Calculations with PBEsol, performed in Quantum ESPRESSO, are used to find the biaxial strain in the (001) plane at which Zr3N2O3 (Cmc2_1) has a minimum direct gap of 2.78 eV, allowing a deviation of 0.01 eV. Calculations are available only at the settings 0, +0.75, +1.5 and +2.25 %.

The first run, at 0 %, gives 2.83 eV.

First run: extreme setting, value too high. Only the settings on one side remain, so +1.5 % comes next. Result: 2.78 eV.

That result is within the tolerance, and the search is complete after two runs.